This search seeks the uniaxial strain along z for which ZrS2 (CdI2 type) has a volume per atom of 22.01 Å³, with a tolerance of 0.04 Å³. Each run is a PBE+D3(BJ) calculation performed in the unnamed code. Calculations are available only at the following settings: -3, -2.5, -2, -1.5, -1, -0.5, 0, +0.5, +1, +2 and +2.5 %.

The first run, at 0 %, gives 21.81 Å³.

So far the value is too low. It is known that stretching a crystal usually gives it more volume. The search therefore moves to +1 %, and the result is 22.03 Å³. The result lies within the tolerance, so the search is concluded.